## Tuning the mean nearest-neighbour distance of SiGe (wurtzite) by strain along [11-20] under uniaxial stress

This search concerns SiGe (wurtzite): which strain along [11-20] under uniaxial stress gives a mean nearest-neighbour distance of 2.3739 Å, within 0.0010 Å? Each run is a PET-OMAD-S calculation in UPET. Only the settings -2.4, -1.2, 0, +1.2 and +2.4 % are available, so the search is limited to these values.

We start at 0 % and get 2.3926 Å. The value so far is too high. Since stretching a crystal usually moves its atoms apart, we move to -1.2 %, which gives 2.3832 Å. A linear estimate based on the last two runs gives -2.4 %. Next is -2.4 %, the closest available setting, with a result of 2.3744 Å. That is within the tolerance, and the search ends after three runs.